Target: a net spin moment per atom of 2.075 μB for Fe7Ni (C2/m), within 0.007 μB. Setting: biaxial strain in the (001) plane. Method: PBE in CP2K. The geometries come from an earlier relaxation with LDA. Runs can be done only at -2, -1, 0, +1 and +2 %, and at no other settings.

The first run, at +1 %, gives 2.093 μB. Since the result is above the target and one run cannot show the way, the next run is at −1 %. It comes out at 2.025 μB. Since the target falls between the results at −1 % and +1 %, we try 0 %, which lies in between. The result is 2.059 μB. Between 0 % and +1 %, two adjacent settings, the result passes 2.075 μB, yet neither one lands within tolerance. The nearest is 0 %, giving 2.059 μB. A linear estimate places the crossing near +0.5 %.